We look for the share of Cl replaced by H at which the volume per atom of KNaCl2 (P4/mmm) equals 26.6 Å³, allowing a tolerance of 0.4 Å³. The answer comes from calculations with PBEsol in GPAW. Calculations are available only at the following settings: 0, 25, 50, 75 and 100 %.

We begin at 50 %, where the calculation gives 23.1 Å³. The value falls short of the target, but from one run the direction cannot be known. A second run at 25 % gives 25.0 Å³. A linear estimate from the last two results puts the target near 4 %. We run the closest available setting, 0 %, and obtain 26.5 Å³. That result is close enough to the target of 26.6 Å³, and no further runs are needed.